### The minimum direct gap of Sr2TiSnO6 (Fm-3m) as a function of biaxial strain in the (001) plane

Using optB88-vdW in CP2K, we look for the biaxial strain in the (001) plane at which Sr2TiSnO6 (Fm-3m) reaches a minimum direct gap of 3.02 eV, allowing a deviation of 0.01 eV. The geometries entering these calculations come from an earlier relaxation with PBEsol. It is worth keeping in mind that the runs are limited to a fixed set of settings, namely -2, -1, 0, +1 and +2 %.

The first run, at 0 %, gives 3.22 eV. This value lies above the target. One run alone does not tell us in which direction to go, so we try +2 % next and obtain 3.02 eV. The result therefore meets the target of 3.02 eV within the tolerance, and we end the search.